Goal: find one of 14 crystals that contain oxygen with a volume per atom of 11.2 Å³, within 0.1 Å³. Candidates are calculated one by one with PBEsol in the unnamed code. For all candidates, the mean atomic mass is known in advance:

| candidate | mean atomic mass (u) |
|---|---|
| Li2BiPO6 (R3) | 35.0 |
| Cr2FeCoO6 (R3) | 31.5 |
| HgO (rock salt) | 108.3 |
| Li7BiO6 (R3) | 25.3 |
| CaSnO3 (cubic perovskite) | 41.4 |
| Hf2SiSnO8 (Cmm2) | 52.6 |
| Na6VWO8 (P2) | 31.3 |
| Cu3O4 (Fd-3m) | 36.4 |
| TaGaCu4O8 (I-4m2) | 45.2 |
| IrRuO4 (Cmmm) | 59.5 |
| MgCoCu2O4 (Cm) | 34.3 |
| NaBiO3 (R-3c) | 56.0 |
| AlRuBi2O6 (P4/mmm) | 64.2 |
| MgZn2Cd2O5 (Cm) | 46.0 |

Earlier results for crystals that contain oxygen show that those with a higher mean atomic mass mostly have a larger volume per atom. This guides the choice.

1. The search begins with NaBiO3, which gives 13.3 Å³.
2. Above the target, so we move to a lower mean atomic mass. Li7BiO6 has 25.3 u and gives 9.8 Å³.
3. A linear estimate from the last two results gives a mean atomic mass of about 37.6 u. The closest remaining candidate is Cu3O4, at 36.4 u. The result is 9.8 Å³.
4. This is too low. So a crystal with a higher mean atomic mass is next: Hf2SiSnO8, with 52.6 u. It gives 11.2 Å³.

This is the one that was looked for. The search stops after four runs.